# The band gap of crystals that contain oxygen and the search for a target value

In this section I try to find which of 11 crystals that contain oxygen has a band gap of 1.74 eV to within 0.09 eV, calculating the band gap of one candidate after another with PBE+D2 in ABINIT 10.8.3. For the structures, I used geometries that had been relaxed earlier with PBEsol.

The mean atomic mass of every candidate is already known and is listed in the table below.

| candidate | structure | mean atomic mass (u) |
|---|---|---|
| SrLi2Nb2O7 | I4/mmm | 33.3 |
| MgZnO2 | P3m1 | 30.4 |
| AlGaO3 | R3c | 28.9 |
| AlGaO3 | Cm | 28.9 |
| YAl2InO6 | R3 | 35.4 |
| Si3GeO8 | Pmmm | 23.7 |
| Ca5Se4O | I4/mmm | 53.2 |
| YAlGaInO6 | R3 | 39.6 |
| Al2GaInO6 | R3 | 33.5 |
| YGa2InO6 | R3 | 43.9 |
| LiNbO3 | R-3c | 29.6 |

Previous results for crystals that contain oxygen reveal a tendency for a higher mean atomic mass to accompany a smaller band gap, and the candidates were chosen with this in mind.

I started with AlGaO3 (Cm), and its band gap comes out as 3.27 eV.

The value is above the target, so the search moves to a candidate with a higher mean atomic mass. This is YGa2InO6, whose mean atomic mass is 43.9 u, and it gives 2.48 eV.

Because the last result is too high, Ca5Se4O was taken next, as its mean atomic mass of 53.2 u is higher, and the calculation gives 1.71 eV.

This value is sufficiently close to the target, so this crystal is the one the search was aiming for.